A search over the strain along [010] under uniaxial stress for a wanted transverse strain of Al3AsPN (Imm2)

For Al3AsPN (Imm2), the strain along [010] under uniaxial stress is to be found at which the transverse strain comes to -0.290 % ± 0.030 %. Each setting is calculated with r2SCAN in VASP. We can perform runs at -1, -0.5, +0.5 and +1 %, but at no other settings.

Starting at -0.5 %, the result is 0.151 %.

Because a crystal that is stretched in one direction usually shrinks across it, a result that is too high tells us which side to search next. The protocol takes +1 % and obtains -0.306 %. That is within the tolerance, and no further run is needed.